Calculations with CHGNet 0.3.0 in the chgnet package are used to find the biaxial strain in the (111) plane for which SiC (zinc blende) attains a volume per atom of 10.59 Å³, to within 0.02 Å³. The settings considered here are restricted to -2, -1, 0, +1 and +2 %.

Starting at 0 %, the calculation gives 10.49 Å³. It is known that stretching a crystal usually gives it more volume. With the current value too low, the calculation was therefore repeated at +1 %, which yielded 10.59 Å³. With this value, the target of 10.59 Å³ is met within the tolerance, so the search was ended after two runs.